At which share of Te replaced by Se does the density of TaNbTe8 (P422) come to 6.87 g/cm³, within 0.02 g/cm³? Calculations with PBEsol in the unnamed code are used to answer this. The available settings were limited to 0, 37.5, 50, 87.5 and 100 %.

The first run, at 50 %, gives 7.21 g/cm³. This is too high, and one run does not show which way to go, so a second run is made at 100 %. It gives 6.82 g/cm³.

Between 50 % and 100 % the value crosses the target. The next run, at 87.5 %, gives 6.94 g/cm³. The search ends without a match. Settings 87.5 % and 100 % are neighbours and their results bracket 6.87 g/cm³, yet both fall outside the tolerance. Of the two, 100 % comes closest at 6.82 g/cm³. Linear interpolation puts the target at about 95 %.